Among 9 crystals of space group I-4m2, one with a band gap of 0.580 eV within 0.100 eV is the goal. We compute the band gap candidate by candidate with LDA in ABINIT 10.8.3. We take the geometries from an earlier relaxation with r2SCAN. We already know the mean atomic mass of every candidate and list it below.

```
candidate  mean atomic mass (u)
Ga3B2N5                      30
YTaO4                        56
AlIn4P5                      64
Al2InSb3                     89
Al2InAs3                     66
AlIn4Sb5                    110
Ga2CuSbS2                    65
Al2InP3                      44
Ga2CuAsS2                    57
```

The choice follows a trend from earlier results for crystals of space group I-4m2: those with a higher mean atomic mass mostly have a smaller band gap. For the first candidate, Al2InP3, the calculation gives 1.456 eV. To bring the result down, the next candidate is AlIn4P5, whose mean atomic mass of 64 u is higher. It gives 0.770 eV. The last two results, joined by a straight line, reach the target at a mean atomic mass of about 70 u. Next comes Al2InAs3, the closest left at 66 u, which gives 0.829 eV. Contrary to the rule of thumb, Al2InAs3 takes the result further from the target. The mean atomic mass evidently does not decide everything, and we continue. To bring the result down, the next candidate is Al2InSb3, whose mean atomic mass of 89 u is higher. It gives 0.548 eV. This crystal is the one the search looks for, so the search ends.